## Search over share of As replaced by Sb for the lattice parameter c of Al5As4P (Imm2)

Calculations with WC in SIESTA 5.4.2 were used to find the share of As replaced by Sb at which the lattice parameter c of Al5As4P (Imm2) came to 5.702 Å, to within 0.020 Å. Runs were available for 0, 25, 50, 75 and 100 %, and only for these.

At 100 %, the starting point, the result was 6.019 Å. Next came 50 %, which gave 5.841 Å. It was chosen because the first run, made at an extreme setting, had given a value that was too high, leaving settings on one side only. From the last two runs, a linear estimate placed the target near 11 %. Since 0 % was the closest available setting, it was used, giving 5.655 Å. Since the results at 0 % and 50 % bracketed the target, the next run was at 25 %, which lies between them. The result was 5.736 Å. The search ended without a setting within the tolerance. Settings 0 % and 25 %, which were neighbours, gave results on either side of 5.702 Å. 25 % came closest with 5.736 Å. Linear interpolation between them placed the target at about 15 %.